**Selecting one of the crystals that contain aluminium by its shear modulus**

This section describes how I searched 13 crystals that contain aluminium for a shear modulus of 17.11 GPa (within 3.00 GPa), computing the shear modulus for each candidate in turn with CHGNet 0.3.0 in the chgnet package. Each candidate's mean nearest-neighbour distance was already available from earlier calculations. I list them here.

```
candidate,mean nearest-neighbour distance (Å)
AlCoAgO3 (Imm2),1.990
AlIn3P4 (P-43m),2.458
CdAl2O4 (spinel),1.984
AlSb (wurtzite),2.690
InAlSb2 (P3m1),2.748
GaAlP2 (P-4m2),2.384
Al2MoO6 (P4_2/mnm),1.923
AlCo (CsCl type),2.472
AlN (wurtzite),1.903
Sr2VAlO6 (Fm-3m),2.076
AlFeO3 (R3c),1.910
Al2O3 (R-3c),1.876
AlAs (wurtzite),2.480
```

For crystals that contain aluminium, earlier calculations show that the shear modulus mostly falls as the mean nearest-neighbour distance rises: a larger mean nearest-neighbour distance usually comes with a lower shear modulus. This guided my choice.

1. Starting with AlIn3P4, I obtain 7.67 GPa.
2. Because this is too low, I picked GaAlP2 next, with a smaller mean nearest-neighbour distance (2.384 Å). The calculation yields 17.73 GPa.

The search therefore ends here, with this crystal as the one sought.